Calculations with PBEsol in VASP are used to find the strain along [100] under uniaxial stress at which AlGa2N3 (Immm) has an electronic permittivity of 6.89, within 0.01. No settings other than -3, -2, -1 and 0 % can be used for runs.

A value of 6.85 results from the initial run at -2 %.

This is too low, and one run does not show which way to go, so a second run is made at 0 %. It gives 6.94.

The last two runs, joined by a straight line, point to about -1.1 %. The nearest setting that can be used is -1 %, where 6.89 is found.

The tolerance is met, and the search is concluded after three runs.